## On the strain along [11-20] under uniaxial stress required for a chosen band gap in LiNbO3 (R3c)

For LiNbO3 (R3c), we seek the strain along [11-20] under uniaxial stress that yields a band gap of 3.45 eV to within 0.01 eV, by means of PBEsol calculations in VASP 6.6.1. Runs are available exclusively at -3, -2, -1 and 0 %, and no intermediate settings were examined.

A first run is performed at 0 % and gives 3.48 eV. The starting setting lay at the end of the available range and produced a value that was too high. Only settings on one side are thus admissible, and −2 %, tested next, gives 3.42 eV. From a linear estimate through the last two points, the target should lie at roughly −1.0 %. At −1 %, the closest available setting, we obtain 3.45 eV. This value meets the target within the tolerance, and no further calculations are required.

The table below collects every run reported here, in the sequence in which it was performed.

| strain (%) | band gap (eV) |
|---|---|
| 0 | 3.48 |
| −2 | 3.42 |
| −1 | 3.45 |